### Screening crystals that contain tellurium by formation energy

Which of 10 crystals that contain tellurium comes to a formation energy of −0.2875 eV/atom, within 0.0200 eV/atom, is found by calculating the candidates one after another with SevenNet-0+D3(BJ) in SevenNet. Here is the volume per atom for each candidate, as found in earlier calculations.

| candidate | structure | volume per atom (Å³) |
|---|---|---|
| MnZnCd2Te4 | Cm | 31.738 |
| MgHg3Te4 | Pm | 34.693 |
| Sr2CaTeO6 | C2/m | 14.078 |
| Al4TeSeS2 | R3m | 23.939 |
| Bi5AsTe3Se3 | P3m1 | 30.098 |
| Al2GaTl3TeSe5 | Cm | 28.448 |
| Mo4TeSe7 | Pm | 20.739 |
| MgZnTe2 | Pmn2_1 | 30.532 |
| Ga4TeSe3 | P3m1 | 25.898 |
| Zn4TeSeS2 | P3m1 | 22.391 |

Previous results for crystals that contain tellurium point to a pattern. Those with a larger volume per atom tend to have a higher formation energy, and this pattern steers the search.

We start with Mo4TeSe7. Its formation energy is −0.6896 eV/atom. The result is below the target. Turning to a crystal with a larger volume per atom, we pick Al4TeSeS2 (23.939 Å³) and get −0.6361 eV/atom. This is too low, so the next candidate should have a larger volume per atom: Ga4TeSe3, with 25.898 Å³. It gives −0.4971 eV/atom. Joining the last two results with a straight line points to a volume per atom near 28.852 Å³. The closest remaining candidate is Al2GaTl3TeSe5, at 28.448 Å³, which yields −0.4168 eV/atom. A straight line through the last two results puts the target at a volume per atom of about 32.554 Å³. Of the candidates left, MnZnCd2Te4 comes nearest (31.738 Å³), and it gives −0.2899 eV/atom. With this, the target of −0.2875 eV/atom is met within the tolerance, and the search among the crystals is over.